This section searches 10 crystals of space group P-3m1 for an electronic permittivity of 2.40, with a tolerance of 0.20. The calculations use PBE in VASP and proceed candidate by candidate. Earlier calculations give the band gap of every candidate. These values are collected in the following table.

| candidate | band gap (eV) |
|---|---|
| Ba2SrO3 | 2.43 |
| SrMg2P2 | 1.45 |
| LaScAl2O6 | 3.50 |
| Hf2SN2 | 0.89 |
| Na3I2Br | 3.36 |
| Rb3BrCl2 | 4.45 |
| LuF3 | 7.45 |
| Rb2TiF6 | 4.84 |
| Cs3BrCl2 | 4.71 |
| K3BrCl2 | 4.47 |

Among crystals of space group P-3m1, a larger band gap has in earlier results mostly gone together with a lower electronic permittivity. The search draws on this tendency. The first candidate is K3BrCl2. Its electronic permittivity comes out as 2.63. Since the value is too high, the next candidate should have a larger band gap. For Cs3BrCl2 (4.71 eV), the result is 2.80. For Cs3BrCl2, the value moved the wrong way. So the band gap does not decide the matter alone. The search proceeds. The next candidate, Rb2TiF6, has a larger band gap of 4.84 eV, since the last result was too high. It gives 2.27. This lies within the tolerance. This crystal is the one that was sought.